# Adjusting pressure to set the mean nearest-neighbour distance of Ga3Sb2P (P3m1)

This search determines the pressure that brings the mean nearest-neighbour distance of Ga3Sb2P (P3m1) to 2.5266 Å, within 0.0030 Å. Calculations use PBE and are performed in VASP 6.6.1. Runs are available only at the following settings: 0, 1.5, 3 and 4.5 GPa.

The initial calculation at 0 GPa yields 2.5455 Å. The current result is too high. It is known that pressure usually brings the atoms closer together. Accordingly, 1.5 GPa is chosen next. Result: 2.5248 Å. The tolerance is met. No further runs are made. The exact target value of 2.5266 Å lies at about 1.37 GPa, according to interpolation between runs.